The question is at which biaxial strain in the (010) plane the density of SiGe (Cm) reaches 4.03 g/cm³, within 0.01 g/cm³. I answer it with Tersoff calculations in LAMMPS. Keep in mind that the setup allows -3, -2, -1 and 0 % and nothing else.

The first run, at 0 %, gives 3.93 g/cm³.

At this point the result is too low, and stretching a crystal usually lowers its density. That points to -2 %, and the run there gives 4.05 g/cm³.

The target sits between what -2 % and 0 % give. I run -1 %, between them, which gives 3.99 g/cm³.

Although 4.03 g/cm³ falls between the results for the neighbouring settings -2 % and -1 %, neither of them comes within the tolerance, so the search ends without a match. Of the two, -2 % comes closest with 4.05 g/cm³, and interpolating linearly between them puts the target near -1.7 %.